Searching among crystals of space group Pnma that contain oxygen for a given minimum direct gap

Among 9 crystals of space group Pnma that contain oxygen, which one has a minimum direct gap equal to 1.63 eV, to within 0.10 eV? We answer this by calculating the minimum direct gap of candidates in turn, using PBE in GPAW 26.7.0. From earlier calculations, the formation energy of each candidate is already known, as listed below.

```json
[
  {"candidate": "InBiO3", "formation energy (eV/atom)": -1.3340},
  {"candidate": "ZnSO4", "formation energy (eV/atom)": -1.3606},
  {"candidate": "YScO3", "formation energy (eV/atom)": -3.5483},
  {"candidate": "CaZrO3", "formation energy (eV/atom)": -3.3114},
  {"candidate": "SrSnO3", "formation energy (eV/atom)": -2.2098},
  {"candidate": "YAlO3", "formation energy (eV/atom)": -3.2984},
  {"candidate": "ZnTeO4", "formation energy (eV/atom)": -0.9859},
  {"candidate": "ZnSnO3", "formation energy (eV/atom)": -1.4694},
  {"candidate": "PbZrO3", "formation energy (eV/atom)": -2.4779}
]
```

In earlier results for crystals of space group Pnma that contain oxygen, those with a higher formation energy have mostly had a smaller minimum direct gap, so we choose candidates with this in mind.

For the first candidate, PbZrO3, we obtain a minimum direct gap of 2.67 eV. Too high, so a higher formation energy is wanted. We take SrSnO3 (-2.2098 eV/atom), which yields 1.81 eV. Since the value is too high, we choose ZnSnO3, with a higher formation energy of -1.4694 eV/atom, and obtain 1.10 eV. Taking the results so far together with the rule that has guided the search, the crystal we are looking for should have a formation energy between -2.2098 eV/atom and -1.4694 eV/atom. None of the candidates not yet tried falls within that range, so the search ends here. The closest result was that of SrSnO3, at 1.81 eV.